At which pressure does the volume per atom of LaHfNO2 (Pmma) come to 13.471 Å³, within 0.030 Å³? This was determined from PBEsol calculations in VASP 6.6.1. It should be kept in mind that calculations are possible at 0, 2.5, 5 and 7.5 GPa and at no other settings.

At 0 GPa, a value of 13.808 Å³ is obtained. The value so far is too high. Since pressure lowers the volume per atom, the next run uses 5 GPa, which gives 13.458 Å³. This falls within the tolerance, so the search is complete after two runs.